### Search over biaxial strain in the (001) plane for a chosen mean nearest-neighbour distance of Ba3Al2Sn2 (Immm)

The aim was to find the biaxial strain in the (001) plane at which the mean nearest-neighbour distance of Ba3Al2Sn2 (Immm) reached 3.080 Å, within 0.001 Å. This was determined by calculations with PBEsol in GPAW 26.7.0. The available settings were limited to 0, +0.8, +1.6 and +2.4 %, and no runs were made at other values.

At 0 %, the starting point, the result was 3.061 Å.

The result up to this point was too low. Because stretching a crystal usually moves its atoms apart, the setting was changed to +1.6 %. This gave 3.074 Å.

The straight line through the two most recent results crossed the target near +2.34 %. At +2.4 %, the nearest available setting, the result was 3.080 Å.

The result lay within the tolerance around the target of 3.080 Å, so no further run was made.